This section looks for the biaxial strain in the (100) plane that gives Si4Ge (Cm) a volume per atom of 20.579 Å³, allowing a tolerance of 0.030 Å³. The calculations were carried out with Tersoff in LAMMPS. The calculations were limited to the settings -1, -0.5, 0, +0.5 and +1 %. Any answer therefore refers to one of these values rather than to a point in between.

The search began with a run at 0 %, giving 20.517 Å³. It is known that stretching a crystal usually gives it more volume. As the result up to this point was too low, this pointed towards +0.5 %, which gave 20.657 Å³. None of the available settings met the tolerance. The target, 20.579 Å³, lies between the results for 0 % and +0.5 %, two neighbouring settings, and 0 % comes closest with 20.517 Å³. Drawing a straight line between the two results gives an estimate of about +0.22 % for the target.